**Crystals of space group P3m1 that contain ruthenium and their c-axis products of resistivity and mean free path: finding a match**

The goal is a c-axis product of resistivity and mean free path of 11.1 ×10⁻¹⁶ Ω m², with a tolerance of 0.3 ×10⁻¹⁶ Ω m², among 9 crystals of space group P3m1 that contain ruthenium. We work through them one by one with PBEsol calculations in GPAW. So before starting, here is the volume per atom of each candidate, as found in earlier calculations.

```
candidate	volume per atom (Å³)
AgIrRuMo	14.741
NiIrRu2	12.908
CuAgIrRu	13.993
NiCuRu2	12.393
AgRhRu2	14.207
HfRuN	13.160
TiAgIrRu	14.874
AlNiRu	12.633
RhRu	13.489
```

Among crystals of space group P3m1 that contain ruthenium, a larger volume per atom has mostly gone with a larger c-axis product of resistivity and mean free path in earlier results, so we can use the volume per atom as a guide.

1. Let's begin with NiIrRu2. Its c-axis product of resistivity and mean free path is 6.6 ×10⁻¹⁶ Ω m².
2. We're under the target, so the next candidate should have a larger volume per atom. AgRhRu2 has 14.207 Å³, and it comes out at 10.9 ×10⁻¹⁶ Ω m².

So this crystal is the match, and the search ends after two runs.